The minimum direct gap of 13 crystals of three elements is calculated one candidate at a time, with rSCAN in VASP, until one reaches 2.15 eV within 0.10 eV. Structures were relaxed beforehand with PBEsol.

Each candidate is listed with its known mean atomic mass:

| candidate | mean atomic mass (u) |
|---|---|
| MgZn4O5 (I-4) | 36.58 |
| NbTlF8 (Amm2) | 44.93 |
| NaBiO3 (R-3) | 55.99 |
| Ga3Sb2As (I-4m2) | 87.94 |
| SnSiO4 (C2) | 35.13 |
| TiGe3O6 (P4/mmm) | 36.18 |
| CuAgS (Cmcm) | 67.83 |
| Nb2SnO6 (P-3m1) | 44.50 |
| Si3GeO8 (Cmmm) | 23.74 |
| NbNO (C2/m) | 40.97 |
| CsLiO (Cmcm) | 51.95 |
| MgCd4O5 (I-4) | 55.39 |
| ScGa3O6 (R3) | 35.01 |

Within crystals of three elements, earlier results show mean atomic mass and minimum direct gap mostly moving in opposite directions, a higher mean atomic mass with a smaller minimum direct gap. This guides the search.

Starting with Ga3Sb2As gives a minimum direct gap of 0.32 eV.

The value lies below the target, so CuAgS is chosen for its lower mean atomic mass, 67.83 u. It yields 0.53 eV.

The result lies below the target, so Nb2SnO6 is tried next, as its mean atomic mass is lower (44.50 u). It gives 1.36 eV.

The value falls short of the target, so the next candidate has a lower mean atomic mass. ScGa3O6, at 35.01 u, gives 4.17 eV.

The last two results, joined by a straight line, suggest a mean atomic mass of about 41.83 u. The nearest candidate still available is NbNO at 40.97 u. It gives 2.17 eV.

With 2.17 eV, NbNO meets the target.